**Search over share of As replaced by P for a target band gap in AlInAs2 (P-4m2)**

This section follows a search for the share of As replaced by P that brings the band gap of AlInAs2 (P-4m2) to 1.66 eV, with a tolerance of 0.03 eV, based on r2SCAN+D3(BJ)-ATM runs in the unnamed plane-wave code. Runs are available at 0, 25, 50, 75 and 100 % and at no other settings, which means the setting in question can only be one of these.

The initial run is made at 25 % and gives 1.48 eV. As the result is too low and the direction of change is not yet known, the next run is placed at 50 %, which yields 1.49 eV.

The change went the right way but fell short, and a run further along, at 100 %, yields 1.90 eV. A linear estimate from the last two results places the target near 71 %. The closest setting available is 75 %, where the value is 1.68 eV. Since the value is within the tolerance, the search ends at this run, having used four runs in total.